The search seeks, among 16 crystals of space group Cm that contain phosphorus, one with a Debye temperature of 193 K to within 10 K, calculating each candidate in turn with PET-OMAD-S in UPET 0.3.1. The candidates, with their known mean atomic mass:

| candidate | mean atomic mass (u) |
|---|---|
| Al2In3SbP4 | 64 |
| Cd2Sn2AsP3 | 79 |
| AlGa4As2P3 | 55 |
| Al2B3P4N | 22 |
| Zn2CdHgP2BrCl | 78 |
| AlGaIn2As3P | 73 |
| Ga5AsP4 | 55 |
| AlIn4As3P2 | 77 |
| AlGaIn4As5P | 80 |
| Nb3AsP2 | 69 |
| Al5AsP4 | 33 |
| ScAl2B5P8 | 25 |
| In4Sb3P | 107 |
| In5AsP4 | 77 |
| Al2InSbP2 | 59 |
| Al4SbAs2P | 51 |

Earlier results for crystals of space group Cm that contain phosphorus show that those with a higher mean atomic mass mostly have a lower Debye temperature, which guides the choice of candidates.

1. The first calculation, of In5AsP4, yields 278 K.
2. To lower the result, In4Sb3P, with a higher mean atomic mass of 107 u, is calculated next: 196 K.

This meets the target of 193 K within the tolerance, so the crystal is the one looked for.